Search over pressure for a target volume per atom of CuRh (Cmmm)

The aim is a volume per atom of 12.88 Å³ for CuRh (Cmmm), within 0.03 Å³, and the pressure needed for it is determined by calculation (r2SCAN, VASP). Runs are possible at 0, 3, 6 and 12 GPa and at no other settings.

A first run was made at 6 GPa, giving 12.69 Å³.

With the value so far being too low, the search is moved towards 0 GPa, because pressure lowers the volume per atom. This run gives 13.04 Å³.

Drawing a straight line through the last two results gives about 2.7 GPa for the target. At 3 GPa, the nearest setting available, 12.86 Å³ was found.

The tolerance is met, so the search is ended here.